Among 14 films with (11-20) faces, we look for one with a surface energy of 0.299 J/m², within 0.040 J/m². The surface energy is calculated with PET-OMat-S+D3(BJ) in UPET for one candidate after another. We start from values of mean nearest-neighbour distance that were already calculated for every candidate:

| candidate | crystal structure | film | mean nearest-neighbour distance (Å) |
|---|---|---|---|
| AlGa4Sb5(11-20) | R3m | 4.4 Å | 2.6322 |
| AlInSe3(11-20) | R3c | 10.0 Å | 2.4898 |
| ZnSe(11-20) | wurtzite | 6.1 Å | 2.4122 |
| ScGaInN3(11-20) | P3m1 | 4.8 Å | 2.0858 |
| AlGaCu2O4(11-20) | P-3m1 | 5.9 Å | 1.8369 |
| Al2Ga3Sb5(11-20) | R3m | 4.3 Å | 2.6328 |
| MgZn2Cd2Te5(11-20) | R3m | 8.9 Å | 2.6846 |
| MgCdSe2(11-20) | P3m1 | 6.5 Å | 2.5565 |
| ZnCd3Te2Se2(11-20) | P3m1 | 8.9 Å | 2.6176 |
| MgSiN2(11-20) | P3m1 | 7.7 Å | 1.7728 |
| Zn2SeS(11-20) | R3m | 5.9 Å | 2.3194 |
| CdTe(11-20) | wurtzite | 4.7 Å | 2.7787 |
| GaAlAs2(11-20) | P3m1 | 8.0 Å | 2.4406 |
| Zn3CdSe2S2(11-20) | P3m1 | 10.0 Å | 2.3821 |

Among films with (11-20) faces, a larger mean nearest-neighbour distance has mostly gone together with a lower surface energy in earlier results, and this guides our choice. The first candidate is ZnSe(11-20), and its surface energy comes out as 0.517 J/m². Too high, then, and so the next candidate should have a larger mean nearest-neighbour distance. We take MgCdSe2(11-20) (2.5565 Å) and find 0.520 J/m². Contrary to the rule of thumb, MgCdSe2(11-20) took us further from the target. The mean nearest-neighbour distance is evidently not the only factor, so we carry on. Since we are above the target, we choose a crystal with a larger mean nearest-neighbour distance. MgZn2Cd2Te5(11-20), at 2.6846 Å, gives 0.383 J/m². A linear estimate from the last two results points to a mean nearest-neighbour distance of about 2.7631 Å. Of those left, CdTe(11-20) is nearest at 2.7787 Å. It gives 0.307 J/m². This is the crystal we were looking for, and the search ends here after four runs.